The goal was to identify which of 11 crystals of three elements has a maximum zone-centre phonon frequency without LO shift of 783.45 cm⁻¹ to within 10.00 cm⁻¹. For this purpose, the maximum zone-centre phonon frequency without LO shift was calculated with PET-MAD-S 1.6 in UPET 0.3.1, one candidate after another.

The known values of the mean atomic mass for the candidates are collected in the following table.

| candidate | mean atomic mass (u) |
|---|---|
| Al3Pd4Sn (R3) | 78 |
| LiNbO3 (P4mm) | 30 |
| Al4CuRu (Cmmm) | 45 |
| ScZnAu (P6_3/mmc) | 102 |
| Pb4Se3S (Pmmm) | 137 |
| ScAuPb2 (Heusler) | 164 |
| InCuSe2 (P-4m2) | 84 |
| La3YC (Pm-3m) | 104 |
| LiTl2Bi (Heusler) | 156 |
| NbV2Si6 (C2/m) | 40 |
| SiGe3Sn (R3m) | 73 |

Since earlier results for crystals of three elements show that a lower maximum zone-centre phonon frequency without LO shift is mostly found where the mean atomic mass is higher, the search was directed accordingly. The initial calculation, for Pb4Se3S, gives 173.70 cm⁻¹. The value falls short of the target, and we therefore selected LiNbO3, whose mean atomic mass of 30 u is lower. Its calculation gives 782.28 cm⁻¹. The crystal thus meets the target of 783.45 cm⁻¹ within the tolerance and is the one the search was aimed at.